Screening crystals that contain arsenic for a specified Debye temperature

The question is which of 9 crystals that contain arsenic reaches a Debye temperature of 262.43 K to within 5.00 K. Candidates are calculated one after another with PET-MAD-S 1.6 in UPET 0.3.1. The candidates and their mean nearest-neighbour distance, as obtained in earlier calculations, are set out below.

```
candidate           mean nearest-neighbour distance (Å)
In3AsPN (P3m1)                                   2.3711
AlGa5As3P3 (Pm)                                  2.3951
Mg3SbAs (P2/c)                                   2.7081
ScAlAs2 (P3m1)                                   2.5009
Al4Sb2AsP (P-42m)                                2.4951
Ga3In2SbAs4 (R3m)                                2.5263
ZnGeAs2 (I-42d)                                  2.4482
MgIn2As (Cm)                                     2.7587
Al2GaSbAs2 (I-4m2)                               2.5093
```

Among crystals that contain arsenic, earlier calculations indicate that a larger mean nearest-neighbour distance usually goes with a lower Debye temperature, and the search is guided accordingly. First to be calculated is In3AsPN, with 274.89 K. This is too high, so a crystal with a larger mean nearest-neighbour distance is taken next: AlGa5As3P3, with 2.3951 Å. It gives 373.31 K. The result for AlGa5As3P3 moved away from the target, contrary to the working rule, so the mean nearest-neighbour distance is not all that counts. The search continues. Since the value lies above the target, Mg3SbAs is chosen for its larger mean nearest-neighbour distance of 2.7081 Å. Its result is 258.13 K. That identifies the crystal in question, and the search stops here.